### Searching crystals of space group P2/m for a target formation energy

Among 14 crystals of space group P2/m, we look for a formation energy of 0.4885 eV/atom, within 0.0600 eV/atom. One candidate at a time, r2SCAN calculations in the unnamed code give the formation energy.

Below, each candidate comes with its known mean atomic mass.

```
candidate	mean atomic mass (u)
ReW6Mo	173.15
NaScZn4As4	62.92
Al5Cu	33.08
NbMo3O8	42.40
TaNb2In	120.40
NaScZn4N4	38.55
NiIr2RuSi8	64.07
Sc4Al2GaInN8	33.15
Ni2CuPdSn4	95.27
NbMoAs4	81.42
NaScZn4P4	45.34
WMo3N4	65.96
AgW3	164.85
Ta5Nb	166.28
```

Earlier results for crystals of space group P2/m suggest a rule of thumb. If the mean atomic mass is higher, the formation energy is mostly higher as well, and this steers the search.

We start with NaScZn4P4, which gives −0.6561 eV/atom.

The value falls short, and TaNb2In (mean atomic mass 120.40 u, which is higher) comes next, giving 0.1914 eV/atom.

This is too low, so we move to a crystal with a higher mean atomic mass: AgW3, with 164.85 u. It gives 0.5090 eV/atom.

This crystal meets the target of 0.4885 eV/atom, so the search ends after three runs.